At what biaxial strain in the (001) plane does the strain normal to the plane of TaIrTe4 (Pmn2_1) reach -1.107 %, to within 0.200 %? We answer this with PBE+D3(BJ) calculations in VASP 6.6.1. Calculations are available only at -2, -1, +1 and +2 %, so the answer has to be one of these settings.

We begin at -2 % and obtain 1.925 %. The value so far is too high. Since a crystal that is stretched in a plane usually gets thinner across it, the next setting to try is -1 %, which gives 0.863 %. A linear estimate based on the last two results gives about +0.9 %. The closest setting available is +1 %, and there the result is -1.218 %. This lies within the tolerance, so -1.107 % counts as reached after three runs in total.